Biaxial strain in the (001) plane needed for PbS (rock salt) to reach a target volume per atom

At which biaxial strain in the (001) plane does the volume per atom of PbS (rock salt) come to 27.7 Å³, within 0.1 Å³? PBE calculations in GPAW 26.7.0 were used to find out. Runs were possible only at 0, +1, +2 and +3 %.

The first run, at 0 %, gave 27.0 Å³. The last result was too low. The next setting, +2 %, was chosen on the side indicated by the fact that stretching a crystal usually gives it more volume. It gave 28.0 Å³. A straight line through the last two runs reached the target at about +1.4 %. The nearest available setting was +1 %, which gave 27.5 Å³. Although 27.7 Å³ fell between the results for +1 % and +2 %, neither was within the tolerance, and these two settings were adjacent. The closest run was +1 %, which gave 27.5 Å³. By linear interpolation, the target corresponded to about +1.4 %.